Finding a target density among crystals of space group P-43m

We search 15 crystals of space group P-43m for a density of 7.00 g/cm³, within 0.20 g/cm³. Each candidate is calculated in turn with r2SCAN in GPAW 26.7.0.

Each candidate is listed below with its known mean atomic mass.

| candidate | mean atomic mass (u) |
|---|---|
| Zr3TiPd4Sn4 | 101.84 |
| Na5Ag3Se4 | 62.87 |
| TaCu3Te4 | 110.25 |
| Na3TaS4 | 47.27 |
| Hg3PbSe4 | 140.61 |
| Si4GeSn3 | 67.64 |
| BaNa3LuSe4 | 77.46 |
| SrLi3GaTe4 | 76.51 |
| Li3SbTe4 | 81.62 |
| AlB3As4 | 44.89 |
| Si7Ge | 33.65 |
| SiSn3C4 | 54.03 |
| Al4AsP3 | 34.47 |
| Hg4SeS3 | 122.19 |
| AlCuF4 | 27.75 |

Earlier work on crystals of space group P-43m shows a trend. A higher mean atomic mass mostly comes with a higher density. The next candidate is chosen with this in mind. The search begins with SrLi3GaTe4, which gives a density of 4.02 g/cm³. The value falls short of the target. A higher mean atomic mass is called for. Hg4SeS3 has 122.19 u and gives 7.48 g/cm³. The last two results suggest, on a straight line, a mean atomic mass of about 115.85 u. So TaCu3Te4 comes next, with 110.25 u. It gives 6.91 g/cm³. The crystal matches the target within the tolerance. The search ends.